The aim is to find which of 12 germanium-doped crystals has a substitution energy of 5.5 eV to within 0.2 eV. Candidates are taken one at a time and calculated with PBE in VASP.

The candidates and their change in volume per atom, as known from earlier calculations, are these:

\begin{tabular}{lrrr}
\hline
candidate & crystal structure & defect & change in volume (\%) \\
\hline
ZrSi2 & Fddd & Ge-doped, cell of 36 atoms & 0.415 \\
MnPtSb & half-Heusler & Ge-doped, cell of 24 atoms & -1.763 \\
GaCuSe2 & I-42d & Ge-doped, cell of 32 atoms & 1.062 \\
GaIn2Te3 & P-3m1 & Ge-doped, cell of 24 atoms & -0.113 \\
SnAs & rock salt & Ge-doped, cell of 32 atoms & -0.105 \\
TiO2 & P4\_2/mnm & Ge-doped, cell of 24 atoms & -0.953 \\
RuBiO3 & R3c & Ge-doped, cell of 30 atoms & -0.037 \\
Al2Ga2SiO8 & Cm & Ge-doped, cell of 26 atoms & 3.625 \\
AlBO3 & R-3c & Ge-doped, cell of 40 atoms & 3.595 \\
AlGa2SbP2 & P3m1 & Ge-doped, cell of 24 atoms & 0.315 \\
Co3RhSi4 & R3 & Ge-doped, cell of 32 atoms & 0.809 \\
AlGa2N3 & R3 & Ge-doped, cell of 48 atoms & 0.864 \\
\hline
\end{tabular}

For germanium-doped crystals, earlier calculations show that the substitution energy is mostly higher where the change in volume per atom is larger. We made use of this trend when choosing candidates.

1. We start with Ge-doped GaCuSe2, which gives 1.4 eV.
2. The result is below the target. We therefore pick Ge-doped Al2Ga2SiO8, whose change in volume per atom is larger at 3.625 %, and obtain 5.6 eV.

This crystal is the one the search was after. Finding it took two runs in total.